Dependence of the lattice parameter b of ZrHfSiGe (Pmn2_1) on share of Zr replaced by Sc

The share of Zr replaced by Sc required for ZrHfSiGe (Pmn2_1) to have a lattice parameter b of 7.0991 Å, within a tolerance of 0.0100 Å, is found through a series of PBEsol calculations in VASP 6.6.1. Calculations are available only at the settings 0, 25, 50, 75 and 100 %.

Starting at 25 %, the calculation returns 6.9706 Å.

To learn which way to move from a value below the target, a second calculation is carried out at 75 %. It gives 7.0984 Å.

The target of 7.0991 Å is thereby met within the tolerance, and the search ends after two runs.